In this example we search for a value of the biaxial strain in the (0001) plane. At that value, the band gap of BN (P6_3/mmc) should be 4.715 eV, give or take 0.020 eV. We use HSE06@PBE in GPAW 26.7.0 for every run. The crystal structures were relaxed before these calculations. This was done with another method, rev-vdW-DF2. Only the following settings can be chosen for a run: -2, -1, 0, +1 and +2 %.

Let us start with 0 %. The result is 4.808 eV. The target is lower than this. With only one run, the direction is unknown. So we also calculate at -1 %, which yields 4.893 eV.

A linear estimate from the last two runs points to about +1.1 %. We cannot use that exact value. The closest setting is +1 %, and it gives 4.724 eV. We have hit the target within the tolerance. The search is over.

For reference, the following table collects all the runs in the order we made them.

| strain (%) | band gap (eV) |
|---|---|
| 0 | 4.808 |
| -1 | 4.893 |
| 1 | 4.724 |